## GaInAsN (P3m1): adjusting the strain along [0001] under uniaxial stress to obtain a set volume per atom

The aim of this part was to find the strain along [0001] under uniaxial stress at which the volume per atom of GaInAsN (P3m1) reached 19.29 Å³, within 0.02 Å³. To answer this, calculations were run with PET-MAD-S 1.6 in UPET. We were able to run the calculations at 0, +1, +2 and +3 % and at no other settings.

The first run, at +1 %, gave 19.07 Å³.
At this point the value was too low. From physics, stretching a crystal usually gives it more volume. Following this, +2 % was run next and gave 19.17 Å³.
A linear estimate from the last two runs put the target at about +3.2 %. The closest setting available was +3 %, and the run there gave 19.29 Å³.
This result was close enough to the target of 19.29 Å³, and the search was stopped after three runs.